**Searching crystals of three elements for a target longitudinal speed of sound**

We look for a crystal with a longitudinal speed of sound of 6.15 km/s, give or take 0.20 km/s, among 13 crystals of three elements. The longitudinal speed of sound is computed for one candidate after another, with PBEsol in the unnamed plane-wave code. We already have the mean atomic mass for all candidates, as listed below.

```
candidate  structure  mean atomic mass (u)
Mg2Ni3B         R-3m                 39.25
HfTaMo4         Cmmm                123.87
PtSnTe4         Imma                137.36
Ca6SeS5        P-62m                 39.98
ScIrAs         P-62m                104.03
GaIn3Te4        Cmmm                115.57
Na3CrI6        P-31c                 88.24
MgSiN2         I-42d                 20.10
TaCo6W         P-6m2                 89.80
Lu3YO6            R3                 70.98
Zn3SeS2         Imm2                 56.54
TeSO6            R-3                 31.96
Al2In3As5       Imm2                 77.30
```

For crystals of three elements, earlier calculations suggest that the mean atomic mass and the longitudinal speed of sound tend to move in opposite directions: a higher mean atomic mass mostly means a lower longitudinal speed of sound. That guides which candidate to try.

First up is Lu3YO6, with a longitudinal speed of sound of 5.39 km/s. Below the target. Zn3SeS2 has a lower mean atomic mass, 56.54 u, and gives 5.03 km/s. This time the rule of thumb did not hold: Zn3SeS2 took us further from the target. So the mean atomic mass is not all that matters here. The search goes on. To raise the value, the next candidate is Mg2Ni3B, with a lower mean atomic mass of 39.25 u. Its result is 6.80 km/s. A linear estimate based on the last two results gives a mean atomic mass of roughly 45.60 u. Among those left, Ca6SeS5 is closest at 39.98 u. Its result is 6.16 km/s. So this is the one, and no further candidates need checking.